The target is a density of 4.597 g/cm³ for GaAlN2 (Pmn2_1), within 0.006 g/cm³. I varied the strain along [100] under uniaxial stress and calculated each setting with PBE in VASP. Any run would have to use one of -2.4, -1.2, 0, +1.2 and +2.4 %.

At 0 %, the first result is 4.627 g/cm³. The current value is too high. The relevant fact here is that stretching a crystal usually lowers its density. Following it, the next setting is +2.4 %. That run gives 4.571 g/cm³.

From the last two runs, a linear estimate gives about +1.3 %. The closest available choice is +1.2 %. The result there is 4.598 g/cm³. This is close enough to 4.597 g/cm³. The search ends after three runs.